The goal was to identify which of 14 crystals of space group P2_1/m has a density of 10.6 g/cm³ to within 0.3 g/cm³. For this purpose, the density was calculated with PBEsol in VASP 6.6.1, one candidate after another. The table below gives the known mean atomic mass for every candidate.

| candidate | mean atomic mass (u) |
|---|---|
| VCo2PdSi2 | 55.23 |
| VPt2Si | 117.30 |
| PdSnTe2 | 120.08 |
| AlCo2Ni | 50.89 |
| Ag2CO3 | 45.96 |
| In2CuSn | 102.97 |
| VCo2PtSi2 | 70.01 |
| HfPt2Si | 149.18 |
| Co2NiPd | 70.74 |
| MgCd3S4 | 61.22 |
| Hf2SiSn | 125.94 |
| RbSO2F | 33.70 |
| VCo2NiSi2 | 47.28 |
| SiSn2Pb | 118.18 |

Among crystals of space group P2_1/m, earlier results indicate that a higher mean atomic mass is mostly accompanied by a higher density. This relation was used to select the next candidate. The first candidate, VCo2NiSi2, gives a density of 7.0 g/cm³. The value falls short of the target, and we therefore selected In2CuSn, whose mean atomic mass of 102.97 u is higher. Its calculation gives 7.9 g/cm³. As the value lies below the target, the search continued with Hf2SiSn, which has a higher mean atomic mass of 125.94 u and gives 10.8 g/cm³. This candidate is accordingly the crystal in question, which brought the search to an end.